**Setting the minimum direct gap of CsF (rock salt) by adjusting the pressure**

The aim is to find the pressure giving CsF (rock salt) a minimum direct gap of 6.11 eV, accurate to 0.01 eV. Each run is an r2SCAN calculation in VASP 6.6.1. The set of possible runs is fixed: 0, 1, 2, 3 and 4 GPa.

At 1 GPa, the first value obtained is 6.16 eV. That is too high, and a single run does not show which way to go, so a second run is made at 3 GPa. It gives 6.06 eV. On a straight line through the two most recent points, the target would be met at about 2.0 GPa. The closest available setting, 2 GPa, gives 6.11 eV. That is within the tolerance, and the search is complete.